The question is which of 9 crystals with the fluorite structure has a band gap of 0.373 eV, within 0.050 eV. It is answered by calculating the band gap of the candidates one by one, with r2SCAN+D3(BJ) in VASP 6.6.1. For all candidates, the mean atomic mass is known in advance. It is given in the table below.

```
candidate  mean atomic mass (u)
LuH2                         59
MoO2                         43
SrH2                         30
ZrSe2                        83
BeCl2                        27
CaH2                         14
CuN2                         31
HgCl2                        90
AuSb2                       147
```

The choice of candidates can be guided by earlier results for crystals with the fluorite structure. In those, the band gap was mostly smaller when the mean atomic mass was higher. A value of 0.000 eV is obtained for AuSb2, the first candidate. This result is too low, so a crystal with a lower mean atomic mass is chosen next: HgCl2, whose mean atomic mass is 90 u. It gives 0.350 eV. The target, 0.373 eV, is met within the tolerance, so the search ends with this crystal after two runs.